For AlNi (CsCl type), the share of Ni replaced by Pt is sought at which the density equals 5.89 g/cm³ to within 0.30 g/cm³. Each run uses PBEsol in VASP. Calculations are available only at 0, 25, 50, 75 and 100 %.

The first run, at 75 %, gives 11.33 g/cm³. Being above the target, this result alone does not show which way to move. A run at 100 % gives 12.86 g/cm³.

The change took the value away from the target, so 25 % is tried next, with 7.96 g/cm³. Moving further in the same direction, to 0 %, gives 6.07 g/cm³. This meets the target of 5.89 g/cm³ within the tolerance, and no further runs are needed.